### Setting the minimum direct gap of GaHgCl4 (P-1) by adjusting the pressure

This page records a search for the pressure at which the minimum direct gap of GaHgCl4 (P-1) comes to 3.978 eV, with a tolerance of 0.010 eV. All runs use HSE06+D3 in VASP. The set of possible runs is fixed: 0, 1, 2 and 4 GPa.

At 0 GPa, the first value obtained is 4.128 eV. With the first run at the end of the available range and its result too high, the search can only move one way. Next is 1 GPa, which gives 4.045 eV.

The linear estimate based on the last two results is about 1.8 GPa, so the next run is at 2 GPa, the nearest available setting. It gives 3.980 eV. That is within the tolerance, and the search is complete.

Summary of runs, earliest first:

```
pressure (GPa)  minimum direct gap (eV)
0                                 4.128
1                                 4.045
2                                 3.980
```